Find the biaxial strain in the (100) plane for which the minimum direct gap of BaSrTiSnO6 (Pmmm) equals 2.92 eV, within 0.01 eV. The calculations use LDA and run in GPAW. Calculations are available only at -1.2, 0, +1.2 and +2.4 %.

We start at 0 %. The result is 3.01 eV.

The value exceeds the target. A second point is needed to see the trend. At +2.4 % we get 2.92 eV. This meets the target of 2.92 eV within the tolerance. The search took two runs.